Selecting from films that contain sodium by ionisation energy

Calculations with PBE0@PBE in GPAW, done for one candidate at a time, are used to find which of 11 films that contain sodium has an ionisation energy of 5.48 eV, within 0.10 eV. Before these calculations, all structures had been relaxed with PBE. Known values of band gap, from earlier calculations, are collected in the table below for all candidates.

| candidate | crystal structure | film | band gap (eV) |
|---|---|---|---|
| Na2LiGaAs2(110) | Cmce | 4.6 Å | 2.1 |
| NaLuO2(001) | I4_1/amd | 5.0 Å | 5.1 |
| NaYS2(11-20) | R-3m | 6.0 Å | 3.6 |
| NaLaSeO(11-20) | R3m | 16.0 Å | 3.2 |
| NaH(110) | rock salt | 8.5 Å | 4.3 |
| Na4ZrCO6(100) | C2 | 4.7 Å | 4.6 |
| K3Na2Cl5(110) | – | 11 Å, Na at the surface | 6.0 |
| KNaTe(001) | Pnma | 18.8 Å | 3.2 |
| Na2TaNbO6(11-20) | R-3 | 11.1 Å | 5.4 |
| Cs3Na6B3Se2O7(100) | – | 9 Å, Se at the surface | 3.4 |
| NaSrP(10-10) | P-62m | 20.0 Å | 1.9 |

Earlier results for films that contain sodium show that those with a larger band gap mostly also have a higher ionisation energy. This guides the choice of candidates. The first candidate is K3Na2Cl5(110), with an ionisation energy of 7.77 eV. This is too high, so a crystal with a smaller band gap comes next: Cs3Na6B3Se2O7(100), whose band gap is 3.4 eV. It gives 4.60 eV. Linear estimate from the last two results: a band gap of about 4.1 eV. Nearest among those left is NaH(110) with 4.3 eV. Its result is 5.15 eV. A straight line through the last two results puts the target at a band gap of about 4.8 eV. Of the candidates left, Na4ZrCO6(100) comes nearest (4.6 eV), and it gives 5.78 eV. For a target of 5.48 eV, the expected band gap range is 4.3 eV to 4.6 eV, given the results so far and the rule that steered the search. Among the candidates not yet tried, none lies in it. The closest computed value is 5.78 eV, belonging to Na4ZrCO6(100).